## Finding the biaxial strain in the (001) plane that gives Ge3Sn3N8 (Pm) a target density

We search for the biaxial strain in the (001) plane that brings the density of Ge3Sn3N8 (Pm) to 5.682 g/cm³ ± 0.008 g/cm³. All runs use PET-OMAD-S in UPET. Only the settings 0, +0.75, +1.5 and +2.25 % can be used.

At 0 %, the first run gives 5.741 g/cm³. So far the value is too high. We know that stretching a crystal usually lowers its density. The search therefore moves to +1.5 % and obtains 5.635 g/cm³. From a straight line through the last two points, the target lies at about +0.83 %. The run at +0.75 % gives 5.687 g/cm³. The result meets the target of 5.682 g/cm³ within the tolerance. The search ends after three runs.

Table of all runs, in the order carried out:

```json
[
  {"strain (%)": 0, "density (g/cm³)": 5.741},
  {"strain (%)": 1.5, "density (g/cm³)": 5.635},
  {"strain (%)": 0.75, "density (g/cm³)": 5.687}
]
```